This section searches 12 crystals of space group R3m for a density of 8.93 g/cm³, with a tolerance of 0.20 g/cm³. The calculations use r2SCAN in VASP 6.6.1 and proceed candidate by candidate. The mean atomic mass of every candidate is already known. The table lists it.

| candidate | mean atomic mass (u) |
|---|---|
| Ti2Si3C5 | 24.00 |
| Si7SnC8 | 25.71 |
| Ga3In2As5 | 81.34 |
| In5Sb2P3 | 91.05 |
| AlGa6P4N3 | 43.66 |
| TaAlSiC | 62.01 |
| GeSnPb6C6 | 107.61 |
| NbMoSiC | 57.24 |
| HfTiNb2Si4 | 65.56 |
| Sc2Al3In2N7 | 35.61 |
| Al3Ga2As3P2 | 50.71 |
| Hg5Te4Se | 159.23 |

Among crystals of space group R3m, a higher mean atomic mass has mostly gone with a higher density in earlier results. The search uses this to choose among the candidates. For Ti2Si3C5, the first candidate, the calculation yields 3.49 g/cm³. Since the value is too low, the next candidate should have a higher mean atomic mass. For GeSnPb6C6 (107.61 u), the result is 8.83 g/cm³. The tolerance is satisfied. The search ends with this crystal.